Which of the 10 films with (100) faces reaches a minimum direct gap of 1.59 eV, within 0.08 eV? We answer this by calculating candidates one at a time with r2SCAN in VASP 6.6.1. Below are the values of mean nearest-neighbour distance for all candidates, as obtained in earlier calculations.

```
candidate       crystal structure    film  mean nearest-neighbour distance (Å)
LaZnSbO(100)               P4/nmm   8.4 Å                                2.457
CdBiS2Br(100)                C2/m  13.3 Å                                2.598
Pb2SeS(100)                Pmn2_1   8.6 Å                                2.798
GeO2(100)                  rutile   6.6 Å                                1.841
Sr2MgWO6(100)                I4/m  11.0 Å                                2.007
LaScAl2O6(100)               Imm2   8.0 Å                                1.944
AlGa2Sb3(100)                Imm2   4.3 Å                                2.608
YScInN3(100)                 C2/m   9.8 Å                                2.159
HfTiO4(100)                  Pmma   5.8 Å                                1.908
AlInAs2(100)               Pmn2_1   8.3 Å                                2.484
```

Among films with (100) faces, a larger mean nearest-neighbour distance has mostly gone together with a smaller minimum direct gap in earlier results. That trend helps decide which candidate to try next. The first candidate is CdBiS2Br(100), and its minimum direct gap comes out as 1.19 eV. That is too low, so the next candidate should have a smaller mean nearest-neighbour distance. We chose AlInAs2(100), whose mean nearest-neighbour distance is 2.484 Å, and it gives 1.64 eV. That matches the target of 1.59 eV within the tolerance, and the search ends after two runs.